At which biaxial strain in the (0001) plane does the minimum direct gap of AlGa2N3 (P3m1) come to 2.335 eV, within 0.020 eV? Calculations with PBEsol+D3(BJ) in GPAW are used to answer this. Structures used here come from an earlier relaxation with PBEsol. Only the settings -1, 0, +1 and +2 % were available for the runs.

A first run is made at 0 % and gives 2.405 eV. The result lies above the target. To find out which way to move, the next run is made at +1 %, which gives 2.328 eV. With this value inside the tolerance, the search stops after two runs.